We want to know at which strain along [010] under uniaxial stress the uniaxial stress of CoCuSiGe (Pm) comes to 0.4 GPa, allowing 0.1 GPa either way. MACE-MPA-0 calculations in MACE will tell us. The available runs cover -1.6, -0.8, +0.8 and +1.6 %, and no other settings.

We start at +1.6 % and get 0.8 GPa. The current value is too high. We know that more stretching needs more tensile stress. That points to −0.8 % as the next setting, and it gives −0.3 GPa. Drawing a straight line through the last two results, we expect the target at about +0.73 %. We run at the closest available setting, +0.8 %, and get 0.4 GPa. That meets the target of 0.4 GPa within the tolerance, and the search ends.

The table below lists all the runs described above, in the order in which they were made.

```
strain (%)  uniaxial stress (GPa)
1.6                           0.8
−0.8                         −0.3
0.8                           0.4
```